### Setting the lattice parameter c of MgZnSeS (P3m1) by adjusting the pressure

At what pressure does MgZnSeS (P3m1) reach a lattice parameter c of 6.5130 Å, to within 0.0070 Å? Calculations with PET-MAD-S 1.6+D3(BJ) in UPET answer this. The set of possible runs is fixed: 0, 1.5, 3 and 6 GPa.

At 0 GPa, the first value obtained is 6.5537 Å.

The value so far is too high. Since pressure usually shortens the lattice parameters, the next run moves to 1.5 GPa, which gives 6.5102 Å. That is within the tolerance, and the search is complete.